This search finds the strain along [001] under uniaxial stress for which the volume per atom of Cs2SnI6 (Fm-3m) equals 42.65 Å³ within 0.02 Å³. Calculations: PBEsol, the unnamed code. We can only run the calculations at -2, -1, 0, +1 and +2 %.

A first calculation at 0 % returns 42.79 Å³. The current value is too high, and stretching a crystal usually gives it more volume. We therefore try -2 % and get 42.62 Å³.

Between -2 % and 0 % the value crosses the target. The next run, at -1 %, gives 42.70 Å³. Between -2 % and -1 % there is no further setting to try. Their results enclose the target of 42.65 Å³, yet neither meets the tolerance. The best is -2 %, at 42.62 Å³. A linear estimate puts the target at about -1.6 %.